Question: at what strain along [010] under uniaxial stress does the uniaxial stress of GaIn2N3 (Pm) reach −4.46 GPa, within 0.40 GPa? I answered this with PBEsol calculations in VASP 6.6.1. The setting can only take the values -2.4, -1.2, +1.2 and +2.4 %.

Starting at +1.2 % gives 2.00 GPa.
Current result: too high. More stretching needs more tensile stress, so the correction points one way, and −2.4 % is the next run. It gives −4.46 GPa.
That meets the target: −2.4 % gives −4.46 GPa, after two runs.